### Determination of the biaxial strain in the (11-20) plane that gives LiTiS2 (P-3m1) a specified mean nearest-neighbour distance

Calculations with PBE in SIESTA 5.4.2 are used to find the biaxial strain in the (11-20) plane at which the mean nearest-neighbour distance of LiTiS2 (P-3m1) comes to 2.4896 Å, to within 0.0010 Å. Calculations are available only at -0.8, 0, +0.8 and +1.6 %.

The search begins at 0 %, where the result is 2.5026 Å.

Stretching a crystal usually moves its atoms apart, as is known. As the value so far is too high, the search continues with -0.8 %, which produces 2.4900 Å. The value is thus close enough to the target of 2.4896 Å, and the search concludes.